**Finding the share of In replaced by Al that gives GaInAs2 (R3m) a chosen band gap**

The aim is to set the share of In replaced by Al so that GaInAs2 (R3m) reaches a band gap of 0.426 eV, to within 0.070 eV. Calculations with PBE in GPAW are used for this. The geometries come from an earlier relaxation with PBEsol. We can only run the calculations at 0, 50, 75 and 100 %.

A first calculation at 0 % gives 0.000 eV.
The first setting was the outermost one available. Its value was too low. So the remaining choices all lie on one side. We try 75 % next and obtain 0.626 eV.
From the last two runs, a linear estimate gives roughly 51 %. The closest setting we can use is 50 %. There the value is 0.275 eV.
No setting meets the target. The settings 50 % and 75 % are neighbours, and 0.426 eV falls between their results. Both miss the tolerance. The nearer is 50 %, with 0.275 eV. Linear interpolation puts the target at roughly 61 %.